Searching among crystals of three elements for a particular effective hole mass

The task: find among 8 crystals of three elements one whose effective hole mass is 0.181 mₑ, within 0.040 mₑ. I worked through the candidates one at a time with mTASK in VASP. The geometries were relaxed beforehand, using r2SCAN.

Here is the band gap of each candidate, as found in earlier calculations.

| candidate | structure | band gap (eV) |
|---|---|---|
| NaTaO2 | P6_3/mmc | 2.4 |
| HfRhP | half-Heusler | 1.7 |
| Sn2SO3 | R-3m | 3.4 |
| LiTaO2 | P6_3/mmc | 2.4 |
| HfRhBi | half-Heusler | 0.6 |
| In3Sb2P | Imm2 | 0.5 |
| Al2CO | I-42d | 2.9 |
| Mg3Hg2S5 | I-4m2 | 2.2 |

In earlier results for crystals of three elements, a larger band gap is mostly paired with a larger effective hole mass. I used that pattern to decide which candidate to try.

1. The first candidate is In3Sb2P, and its effective hole mass comes out as 0.080 mₑ.
2. The result is below the target, so I picked HfRhBi, whose band gap is larger at 0.6 eV. It gives 0.181 mₑ.

So this is the crystal the search was meant to find.